Our task is to find the share of F replaced by H for which the lattice parameter c of MgZnF4 (P-42_1m) comes to 6.1797 Å, allowing a deviation of 0.0050 Å. The calculations are done with PET-MAD-S 1.6 in UPET. The available settings are 0, 12.5, 62.5, 75 and 100 %. Any answer therefore has to be one of these values.

A first run at 12.5 % returns 6.1694 Å. The value is too low so far. Since one result says nothing about the direction, we try a second setting, 62.5 %, and obtain 5.9539 Å. Since the result moved further from the target, we switch to the other side and run at 0 %, which yields 6.1818 Å. The value is within the tolerance, which completes the search after three runs. If we interpolate between the runs, the setting for exactly 6.1797 Å comes out at about 2.1 %.